### On the pressure at which SnPb6S7 (R-3m) attains a prescribed volume per atom

The question is at which pressure the volume per atom of SnPb6S7 (R-3m) reaches 24.850 Å³, to within 0.090 Å³. Calculations with VASP at the PBE level are used to answer it. Calculations are, however, available only at 0, 1.5, 3 and 4.5 GPa, so the answer must be drawn from these settings alone.

Starting at 3 GPa, one obtains 25.468 Å³. 4.5 GPa is the setting taken next. The reasoning is straightforward: the value is at present too high, and pressure lowers the volume per atom. At 4.5 GPa the calculation gives 24.911 Å³. With the target met to within the tolerance, nothing further is required.